# Adjusting biaxial strain in the (0001) plane to reach a target band gap for Li2TaNbO6 (R3)

Which biaxial strain in the (0001) plane gives Li2TaNbO6 (R3) a band gap of 3.46 eV, within 0.01 eV? Each run is a PBE calculation in VASP 6.6.1. The available settings are -2.4, -1.2, 0, +1.2 and +2.4 %, and no runs can be made at other values.

First run at 0 %: 3.51 eV. The value is above the target, and the direction is not yet known. Second run at -1.2 % gives 3.53 eV. The last two points put the target near +3.0 % on a straight line. Run at +2.4 %, the nearest available, gives 3.46 eV. This meets the target within the tolerance, and no further runs are needed.